# Finding the pressure at which HfTi2Pb3O9 (Cmmm) reaches a set lattice parameter c

The aim is the pressure at which the lattice parameter c of HfTi2Pb3O9 (Cmmm) comes to 4.0172 Å, within 0.0040 Å. The runs use CHGNet 0.3.0 in the chgnet package. Only the settings 0, 3, 6 and 12 GPa can be computed.

The first run, at 3 GPa, gives 4.0335 Å. The value so far is too high. Since pressure usually shortens the lattice parameters, the next run uses 6 GPa, which gives 4.0147 Å.

This is within the tolerance, so the search ends. Between the runs, interpolation gives about 5.60 GPa for a value of exactly 4.0172 Å.